Here is how I searched 11 crystals of four elements for a maximum zone-centre phonon frequency without LO shift of 798.96 cm⁻¹, within 20.00 cm⁻¹. The runs used MACE-MPA-0 in MACE 0.3.16, one candidate at a time. The table lists the volume per atom of every candidate. These values come from earlier calculations.

```
candidate     structure  volume per atom (Å³)
Al2In3As3P2         R3m                 25.79
Ca3HfMoO7          I4mm                 13.76
CsLuTi2O6          Amm2                 13.10
LaZnNiSi           Cmmm                 19.10
TiAgRhRu          F-43m                 15.28
Pd2Ru3Si3Ge2       Cmmm                 13.68
TaAlW4Mo2        P4/mmm                 16.01
Ta2RuCN2             Cm                 11.37
LaLuAl2O6        P4/nbm                 10.59
Li2Al2SeS3           C2                 20.98
BaNb2SnO6        P4/mmm                 14.13
```

For crystals of four elements, earlier results show a clear trend. A larger volume per atom usually means a lower maximum zone-centre phonon frequency without LO shift. So I picked candidates with that in mind.

1. The first candidate was TaAlW4Mo2. Its maximum zone-centre phonon frequency without LO shift came out at 304.78 cm⁻¹.
2. The value was too low, so the next candidate needed a smaller volume per atom. LaLuAl2O6 has 10.59 Å³. Its result was 800.09 cm⁻¹.

This one fits, so I stopped here.